**Band gap as a selection criterion for crystals that contain indium**

A crystal is sought among 11 crystals that contain indium whose band gap lies within 0.09 eV of 1.65 eV. The candidates are calculated in turn with LAK, run in VASP. For each candidate, the table lists the mean nearest-neighbour distance obtained in earlier calculations.

```
candidate  structure  mean nearest-neighbour distance (Å)
In3As2P        I-4m2                               2.6462
Ga2In3P5       I-4m2                               2.4961
GaInAsN           Pm                               2.1958
AlInP2         P-4m2                               2.4433
Ga2InBN4          Pm                               1.7881
In3As2P         P3m1                               2.6407
AlIn4Sb5         R3m                               2.8375
AlIn3Sb4          Pm                               2.8067
LiInO2          R-3m                               2.2227
AlIn2As3       I-4m2                               2.5939
AlGaIn2P4       P3m1                               2.4525
```

For crystals that contain indium, earlier results suggest that a larger mean nearest-neighbour distance usually comes with a smaller band gap, so the choice follows that trend.

The first candidate is AlIn4Sb5. Its band gap comes out as 0.17 eV.

Since the value falls short of the target, we turn to a crystal with a smaller mean nearest-neighbour distance, AlInP2 (2.4433 Å). Its result is 2.31 eV.

Linear estimate from the last two results: the target should lie at a mean nearest-neighbour distance near 2.5649 Å. The closest remaining candidate is AlIn2As3, with 2.5939 Å. Its result is 0.92 eV.

The last two points, taken on a straight line, give about 2.5148 Å as the mean nearest-neighbour distance for the target. The nearest remaining crystal is Ga2In3P5, at 2.4961 Å, and it yields 1.61 eV.

The search ends here after four runs: this crystal meets the target.